The median optical transition energy of MgSe (zinc blende) as a function of biaxial strain in the (001) plane

Calculations with r2SCAN (shifted to the DSH gap), done in VASP, are used to find the biaxial strain in the (001) plane at which the median optical transition energy of MgSe (zinc blende) comes to 8.127 eV, within a tolerance of 0.007 eV. For reference, the available settings are -3, -1.5, 0, +1.5 and +3 %, and no others.

The first run, at 0 %, gives 8.149 eV. Since the result is too high and the direction is not yet known, the next run is at -3 %. It yields 8.199 eV. A linear estimate from the last two runs puts the target near +1.3 %. The closest setting that can be used is +1.5 %, and it gives 8.115 eV. Neither 0 % nor +1.5 % gives a result within the tolerance, although the target of 8.127 eV lies between them and they are neighbours. The closer of the two is +1.5 %, at 8.115 eV. Linear interpolation puts the target at about +1.0 %.